Finding the thickness of a film with (110) faces that gives InAs (zinc blende) a chosen minimum direct gap

For InAs (zinc blende), we look for the thickness of a film with (110) faces that gives a minimum direct gap of 0.84 eV, to within 0.01 eV. Each run is a PBEsol calculation in Quantum ESPRESSO. Only the settings 6.4, 8.6, 10.7 and 12.9 Å are open to calculation, and no values in between can be tried.

We begin at 12.9 Å and obtain 0.55 eV. Starting at an end of the range gave a value that was too low. That leaves a single direction to search in, and the next choice is 8.6 Å. It yields 0.84 eV. The search is finished, since this value is close enough to 0.84 eV. It took two runs.